For Cs2TeCl6 (Fm-3m), the biaxial strain in the (001) plane is varied until the mean nearest-neighbour distance comes to 2.8258 Å within 0.0005 Å. Runs use CP2K with PBEsol. The available settings are -2, -1, 0, +1 and +2 %. Runs at other settings are not possible.

The search starts at +2 % with a result of 2.8280 Å. So far the value is too high. Given that stretching a crystal usually moves its atoms apart, +1 % is run next and produces 2.8269 Å. From a straight line through the last two results, the target lies near 0.0 %. At 0 %, the closest available setting, the result is 2.8256 Å. The result lies within the tolerance of the target, and the search stops after three runs.